In this example we search among 9 crystals of space group I4/mmm. The goal is a volume per atom of 12.4 Å³, within 0.4 Å³. We run revPBE calculations in SIESTA 5.4.2, one candidate after another.

Before starting, look at the mean atomic mass. The table gives it for all candidates.

| candidate | mean atomic mass (u) |
|---|---|
| HfNi2Si2 | 70.4 |
| HfCo2Si2 | 70.5 |
| BaRu2As2 | 97.9 |
| ZrCo2Si2 | 53.1 |
| Sn | 118.7 |
| Nb4SiCN2 | 55.0 |
| Sr3Mo2O7 | 47.2 |
| HfAu2 | 190.8 |
| Nb2W3 | 147.5 |

The mean atomic mass is a good guide here. For crystals of space group I4/mmm, earlier results show that a higher mean atomic mass mostly means a larger volume per atom. We choose candidates with this in mind.

First we calculate HfCo2Si2. The result is 13.6 Å³. The value lies above the target. The next candidate should have a lower mean atomic mass. Nb4SiCN2 has 55.0 u, and it gives 12.7 Å³. Nb4SiCN2 is the answer. It gives 12.7 Å³, which meets the target of 12.4 Å³. This took two runs.